We look for a crystal with an electron affinity of 2.71 eV, within 0.05 eV, among 13 films that contain magnesium, calculating one candidate after another with PBE in Quantum ESPRESSO.

Earlier calculations already give the band gap of each candidate, as the table below shows.

| candidate | crystal structure | film | band gap (eV) |
|---|---|---|---|
| MgS(10-10) | P6_3mc | 3.5 Å | 1.15 |
| Mg2SO(110) | P4/mmm | 4.9 Å | 3.05 |
| MgCO3(110) | Pnma | 9.4 Å | 3.84 |
| Mg5Te2S3(100) | I-4m2 | 6.4 Å | 1.92 |
| MgSnS2(110) | P4/mmm | 5.6 Å | 0.93 |
| Mg2Zn2HF7(100) | – | 13 Å, H at the surface | 2.27 |
| MgHgS2(11-20) | R3m | 4.1 Å | 2.48 |
| MgSnBi2(11-20) | R3m | 4.8 Å | 0.59 |
| Mg2ZnSi3N6(010) | Cm | 13.8 Å | 1.21 |
| MgTe(110) | zinc blende | 20.7 Å | 2.42 |
| MgH2(100) | rutile | 9.0 Å | 3.46 |
| CaMgC4(010) | Cm | 5.5 Å | 2.47 |
| CaMgH4(100) | P2_1/m | 5.8 Å | 2.81 |

For films that contain magnesium, past results indicate that the band gap and the electron affinity tend to move in opposite directions. A larger band gap therefore points to a smaller electron affinity, which informs the next choice.

First up is MgH2(100): its electron affinity comes out at 2.65 eV.

Since the value is below the target, a crystal with a smaller band gap comes next. CaMgH4(100), whose band gap is 2.81 eV, yields 2.89 eV.

From the last two results, the linear estimate is a band gap of about 3.30 eV. Mg2SO(110) comes nearest among those not yet tried, with 3.05 eV, and gives 2.71 eV.

That settles it: this is the crystal that meets the target of 2.71 eV.